Using r2SCAN in the unnamed code, we look for the pressure that brings the mean nearest-neighbour distance of Rb5AgTe3 (P-62m) to 3.19 Å, with a tolerance of 0.01 Å. The available settings are limited to 0, 1, 2 and 4 GPa.

At 0 GPa, the first calculation yields 3.25 Å. Our current value is too high, and pressure usually brings the atoms closer together. The search therefore moves to 1 GPa, which gives 3.21 Å. The last step went the right way but not far enough, so we go on to 2 GPa. It gives 3.19 Å. The result falls within the tolerance, so the search is finished after three runs.

The table below lists all the runs described above, in the order in which they were made.

```
pressure (GPa)	mean nearest-neighbour distance (Å)
0	3.25
1	3.21
2	3.19
```